### Matching of a target maximum atomic spin moment within a set of sheets that contain bromine

A maximum atomic spin moment of 2.39 μB, within 0.08 μB, is sought among 9 sheets that contain bromine. For this purpose, the candidates are calculated individually with the unnamed code at the rVV10 level.

Earlier calculations provide the mean nearest-neighbour distance of every candidate, as summarised in the table below.

```
candidate,form,mean nearest-neighbour distance (Å)
NiBr2,2 layers,2.571
MnNiBr2Cl2,single layer,2.518
CrCuBr4,single layer,2.564
CrCoS2Br2,single layer,2.379
FeBr2,2 layers,2.639
CdFeBr4,2 layers,2.691
MnFePBr,3 layers,2.343
GaNiS2Br2,2 layers,2.402
CrSBr,2 layers,2.451
```

Among sheets that contain bromine, earlier results indicate that the maximum atomic spin moment is mostly larger where the mean nearest-neighbour distance is larger. This trend was used in selecting candidates. The search is started with CrCoS2Br2, which gives 2.57 μB. This result is too high, so a crystal with a smaller mean nearest-neighbour distance is taken next: MnFePBr, with a mean nearest-neighbour distance of 2.343 Å. It gives 2.44 μB. This crystal is thus the one sought, and no further candidates were calculated. In total, two runs were made.